**Going through sheets that contain sulfur to hit a chosen electron affinity**

Here we have 10 sheets that contain sulfur, and we want the one whose electron affinity is 5.329 eV, within 0.070 eV. We'll compute electron affinity candidate by candidate with PBEsol in CP2K. All structures had already been relaxed with PBE+D3(BJ) before these calculations. For each candidate, the band gap is already known from earlier calculations, as shown in the table.

| candidate | form | band gap (eV) |
|---|---|---|
| HfSeS | 4 layers | 0.6 |
| W2MoS6 | single layer | 1.9 |
| PtSnS4 | single layer | 1.3 |
| MoS2 | 2 layers | 1.2 |
| Hf2TiS6 | 2 layers | 0.5 |
| ZrHfS4 | 2 layers | 1.0 |
| HfSnS4 | single layer | 0.2 |
| WMo2S6 | single layer | 1.8 |
| HfS2 | 3 layers | 1.1 |
| PtS2 | single layer | 1.8 |

For sheets that contain sulfur, a larger band gap has mostly gone with a smaller electron affinity in earlier results, so that's a useful guide here.

Starting with HfSnS4, the result is 6.444 eV.

The value being too high, the search turns to HfS2, which has a larger band gap (1.1 eV). Its calculated value is 5.375 eV.

So the search stops here: this crystal is the one, found after two runs.